Task: find the thickness of a film with (111) faces at which CdF2 (fluorite) has an electron affinity of 4.736 eV ± 0.007 eV, using r2SCAN in VASP 6.6.1. Calculations are limited to the settings 6.2, 9.3, 12.5 and 15.6 Å.

Starting point: 6.2 Å, giving 4.619 eV. The first run used an end setting of the range and its result was too low, so only settings on one side remain. The next is 9.3 Å, which gives 4.694 eV. The value moved toward the target without reaching it. Going further, to 12.5 Å, gives 4.737 eV. The result is close enough to 4.736 eV, and the search ends here.